Out of 11 crystals of three elements, the aim was to find one with a volume per atom of 19.387 Å³, allowing 0.700 Å³. Candidates were calculated one after another with PET-MAD-S 1.6 in UPET 0.3.1. The table below listed the candidates with their mean atomic mass, which was known before the search began.

```
candidate           mean atomic mass (u)
Na2AgSn (P6_3/mmc)                  68.1
In8Sb3N5 (Pm)                       84.6
WMo2N3 (P-6m2)                      69.6
BaGeF6 (R-3m)                       40.5
Cu3SbS4 (P1)                        55.1
Sn3Te2Se (P-3m1)                   115.1
Hf2NbN3 (P-3m1)                     82.0
HfGe2N4 (P2_1/m)                    54.3
GaIn3P4 (Amm2)                      67.3
Cd5Se2S3 (Cm)                       81.6
MgZn7Te8 (Pm)                       93.9
```

Among crystals of three elements, earlier results showed that the volume per atom was mostly larger where the mean atomic mass was higher. The search followed this trend.

We began with Cd5Se2S3 and obtained 26.671 Å³. Being too high, the result led to the choice of GaIn3P4, a crystal with a lower mean atomic mass of 67.3 u, which yielded 24.310 Å³. Since the last result was too high, a candidate with a lower mean atomic mass was taken. For HfGe2N4 (54.3 u), 13.629 Å³ was obtained. Drawing a straight line through the last two results, we estimated that the target lay at a mean atomic mass of about 61.3 u. The closest remaining candidate was Cu3SbS4 (55.1 u), which gave 18.952 Å³. The result was within the tolerance of the target, which identified this crystal as the one sought.